# Finding the biaxial strain in the (100) plane that gives Bi2Sb4Te7Se2 (Cm) a target band gap

The goal is the biaxial strain in the (100) plane that brings the band gap of Bi2Sb4Te7Se2 (Cm) to 0.15 eV, within 0.01 eV. We calculate with PBE+D3(BJ) in VASP. The data set contains runs at -3, 0, +1.5 and +3 % only.

We start at +3 % and obtain 0.25 eV.

A value that is too high at the outermost setting leaves only one direction open. The search therefore tries 0 % next and obtains 0.15 eV.

This lies within the tolerance, so the search stops.